At what share of H replaced by O does ScH2 (fluorite) reach a lattice parameter a of 4.7706 Å, within 0.0040 Å? Calculations with r2SCAN in VASP can answer that, as follows. Of all the settings one might want, only 0, 3.12, 6.25 and 12.5 % can actually be computed.

The first calculation is at 3.12 % and yields 4.7881 Å. This is too high. One run does not show which direction to move in, so the second run is at 6.25 %, giving 4.8061 Å. A linear estimate based on the last two runs suggests 0.1 %. The closest setting is 0 %, and the calculation there gives 4.7717 Å. That is within tolerance of the target, so the search stops here.

Below is a summary of the runs discussed so far, listed in the order they were done.

```
share replaced (%)   a (Å)
3.12                4.7881
6.25                4.8061
0                   4.7717
```